### Searching films that contain tungsten for a target surface energy

Using r2SCAN in VASP 6.6.1, the surface energy was computed candidate by candidate to find, among 9 films that contain tungsten, one at 2.513 J/m² within 0.040 J/m². Values of the mean nearest-neighbour distance from earlier calculations were available for all candidates and are given below.

| candidate | crystal structure | film | mean nearest-neighbour distance (Å) |
|---|---|---|---|
| W2Si3Ge(010) | Amm2 | 4.6 Å | 2.5361 |
| BaWO4(110) | I4_1/amd | 8.5 Å | 1.9354 |
| WSi2(0001) | P6_222 | 4.4 Å | 2.5279 |
| CuPt2W(110) | P4/mmm | 5.9 Å | 2.6589 |
| Ta2W2CN3(100) | Imm2 | 7.3 Å | 2.1224 |
| AlWMo(100) | I4mm | 4.8 Å | 2.5726 |
| WMo2(010) | Fmmm | 11.1 Å | 2.6729 |
| Ti2TaW3(11-20) | P3m1 | 4.5 Å | 2.5635 |
| WP(001) | Pnma | 12.5 Å | 2.4499 |

Earlier results for films that contain tungsten showed that those with a larger mean nearest-neighbour distance mostly had a higher surface energy. This trend guided the choice of candidates. First, 2.296 J/m² was obtained for WP(001). This result was too low, so a crystal with a larger mean nearest-neighbour distance was taken next: WSi2(0001), with 2.5279 Å, gave 2.204 J/m². With WSi2(0001), the result moved in the wrong direction, which indicated that the mean nearest-neighbour distance was not all that counted. Further candidates were calculated. As the result was too low, CuPt2W(110) followed, with a larger mean nearest-neighbour distance of 2.6589 Å. It gave 2.522 J/m². This crystal was accordingly the one sought, and no further candidates were examined after three runs.